In this exercise, we look for the strain along [001] under uniaxial stress at which Bi2SeO2 (I4/mmm) has a transverse strain of -0.283 %, to within 0.030 %. The calculations use PBE in VASP. In this exercise, calculations are limited to -1.5, -0.75, +0.75 and +1.5 %.

At +0.75 %, the first calculation gives -0.135 %. At this point the result is too high, and a crystal that is stretched in one direction usually shrinks across it. The search therefore continues with +1.5 %, which yields -0.265 %. This lies within the tolerance of the target, so no further runs are needed.